This section determines the pressure at which LaAgSb2 (P4/nmm) has a maximum zone-centre phonon frequency without LO shift of 168.64 cm⁻¹, to within 2.00 cm⁻¹, using PET-OMAD-S calculations in UPET. Only a fixed set of settings could be run, namely 0, 2, 4 and 8 GPa.

The first run, at 8 GPa, gave 183.18 cm⁻¹. At the extreme setting used first, the result came out too high. This left settings on one side only, and the following run, at 2 GPa, gave 159.30 cm⁻¹. From a straight line through the previous two runs, I estimated about 4.3 GPa. The nearest setting available was 4 GPa, where the value came out as 168.42 cm⁻¹. With this value inside the tolerance, I ended the search, having made three runs.